The question is at which number of layers the energy above the bulk of MoTeS (P6_3mc) reaches 0.53 J/m², within 0.01 J/m². Calculations with LDA in SIESTA provide the answer. Only the settings 1, 2, 3 and 5 layers can be examined, as the runs are restricted to these values.

The search begins at 2 layers, where the value is 0.49 J/m².

Since the value falls short of the target and one run gives no indication of direction, the next calculation is placed at 3 layers, yielding 0.53 J/m². This lies within the tolerance, and the search ended there.